Among 17 crystals that contain aluminium, one with a maximum zone-centre phonon frequency without LO shift of 452.98 cm⁻¹ (within 10.00 cm⁻¹) is sought. Candidates are calculated one after the other with revPBE+D3(BJ) in CP2K.

For each candidate, the mean atomic mass is already available:

| candidate | structure | mean atomic mass (u) |
|---|---|---|
| Al3In2As3P2 | Imm2 | 60 |
| LaAlO3 | cubic perovskite | 43 |
| Al2AsP | R-3m | 40 |
| AlInSbAs | Pm | 85 |
| AlSb | wurtzite | 74 |
| AlInO3 | R32 | 38 |
| AlGaIn2Se6 | P-6m2 | 80 |
| Al2AsP | R3m | 40 |
| Al3As2P | P3m1 | 44 |
| AlInBiAs | Pm | 106 |
| Al2GaInO6 | R3 | 33 |
| Al3B2As3P2 | Imm2 | 39 |
| Al2InP2N | P3m1 | 41 |
| AlGaIn2O6 | P-6m2 | 42 |
| AlInAsP | P3m1 | 62 |
| Al2SbP | R-3m | 52 |
| LuAl2GaO6 | R3 | 39 |

Among crystals that contain aluminium, maximum zone-centre phonon frequency without LO shift mostly falls as mean atomic mass rises according to earlier results. This trend was used to pick the next candidate.

The first candidate is AlInO3, for which a maximum zone-centre phonon frequency without LO shift of 678.69 cm⁻¹ is obtained. To bring the result down, AlInAsP was tried, having a higher mean atomic mass of 62 u. It gives 398.27 cm⁻¹. The linear estimate based on the last two points gives a mean atomic mass of about 57 u. Among the candidates not yet calculated, Al3In2As3P2 is closest at 60 u. It gives 423.97 cm⁻¹. The value is too low. A candidate with a lower mean atomic mass, Al2SbP at 52 u, was calculated next and yields 334.30 cm⁻¹. With Al2SbP, the value moved away from the target, which the rule of thumb did not predict. Mean atomic mass therefore does not account for everything, and more candidates are tried. As the result is below the target, Al3B2As3P2 was chosen next for its lower mean atomic mass (39 u). This gives 652.61 cm⁻¹. A straight line through the last two results puts the target at a mean atomic mass of about 47 u. Of the remaining candidates, Al3As2P comes nearest (44 u), and it gives 449.38 cm⁻¹. This crystal meets the tolerance and is the one that was looked for.